Selecting from crystals that contain nickel by transverse speed of sound

The search covers 14 crystals that contain nickel. Sought: a transverse speed of sound of 2.7 km/s within 0.1 km/s, calculated with PET-OMat-S in UPET, one candidate per run. Known in advance for all candidates: the mean atomic mass.

| candidate | mean atomic mass (u) |
|---|---|
| YNi3 (Cu3Au type) | 66.2 |
| FeNi2Pd (Pmm2) | 69.9 |
| Ni6SiTe2 (I4mm) | 70.6 |
| NiPtRu2 (P-6m2) | 114.0 |
| Ni2HgSi (P4/mmm) | 86.5 |
| Co2NiCu (P3m1) | 60.0 |
| CoNi2PtGe4 (Pm) | 82.7 |
| NiPdSiGe (Pmm2) | 66.5 |
| LiNi3C (Pm-3m) | 39.0 |
| NbZn2Ni9 (P4/mmm) | 62.7 |
| Zn4NiCu3 (I4/mmm) | 63.9 |
| AlInCoNi (I4/mmm) | 64.9 |
| Co3NiSi3Ge (R3) | 49.0 |
| AlNi2Sb (Pmm2) | 66.5 |

Earlier results for crystals that contain nickel show that a higher mean atomic mass mostly goes with a lower transverse speed of sound. This guides the choice of the next candidate. Starting with NbZn2Ni9, the transverse speed of sound comes out as 3.0 km/s. A higher mean atomic mass should lower the result. Candidate Ni6SiTe2 (70.6 u) gives 2.3 km/s. The last two results, joined by a straight line, place the target near a mean atomic mass of 66.1 u. Of the remaining candidates, YNi3 (66.2 u) is closest. Result 2.7 km/s. That matches the target within tolerance. The search ends with this crystal.